Among 10 crystals that contain gallium, we seek one with a mean nearest-neighbour distance of 1.8957 Å (within 0.0300 Å). Candidates are calculated singly, with PET-OMat-S in UPET, until one meets this. The candidates, with their known mean atomic mass, are listed in the following table.

```
candidate         mean atomic mass (u)
GaIn2As3 (Cm)                       87
Ga3P2N (Cmc2_1)                     48
Ga4Sb2AsP (P1)                      79
Li3Ga2 (R-3m)                       32
Ga3In2As3P2 (Cm)                    73
Al5Ga3N8 (P-4)                      29
Ga4NiIr3 (Im-3m)                   114
Al2Ga3N5 (R3m)                      33
GaInS3 (R3c)                        56
LiGa2CuS4 (Aem2)                    42
```

The choice is guided by earlier results for crystals that contain gallium, in which those with a higher mean atomic mass mostly have a larger mean nearest-neighbour distance as well.

The first candidate is GaIn2As3, whose mean nearest-neighbour distance comes out as 2.5726 Å. As the result lies above the target, the next choice is Al5Ga3N8, with a lower mean atomic mass of 29 u. It gives 1.9152 Å. The result fits the target, so this is the crystal in question. In all, two runs were made.